The task is to find, among 11 crystals that contain germanium, one whose band gap is 2.274 eV to within 0.100 eV. Each candidate is calculated in turn with HSE06@PBE in GPAW. Before these calculations, the structures were relaxed with a different method, PBE. The following table gives the known mean atomic mass of each candidate.

```
candidate    structure  mean atomic mass (u)
GeO2              C2/c                  34.9
ZrGeO4            Cmmm                  38.0
HfSiGeN4        P2_1/m                  47.9
Cs2GeSnI6         P4/m                 121.9
Si5GeC4            I-4                  26.1
MgZnSiGeN4          P1                  30.8
SiGe3N4O2           P1                  33.4
ZnGeO3             R-3                  37.2
In2SiGeO7           Pm                  40.2
Si2GeSn3O12         P2                  37.6
CsGeI2Br          Pmmm                 107.8
```

Among crystals that contain germanium, a higher mean atomic mass mostly goes with a smaller band gap, according to earlier results. This helps us choose the next candidate.

For the first candidate, ZnGeO3, we obtain a band gap of 3.861 eV.

Since the value is too high, we look for a higher mean atomic mass. CsGeI2Br, at 107.8 u, gives 2.268 eV.

That matches the target of 2.274 eV, and the search is complete.